### Search over strain along [001] under uniaxial stress for a target transverse strain in Ni6SiGe (P4/mmm)

For Ni6SiGe (P4/mmm), the goal is a transverse strain of 0.744 % within 0.070 %, and the strain along [001] under uniaxial stress that gives it is sought through PBE calculations in VASP. The available settings were limited to -2, -1, +1 and +2 %.

The search begins at -1 %, with a result of 0.349 %.

It is known that a crystal that is stretched in one direction usually shrinks across it. With the current value too low, this points to -2 %, and the result there is 0.726 %.

With this value inside the tolerance, the search stops after two runs.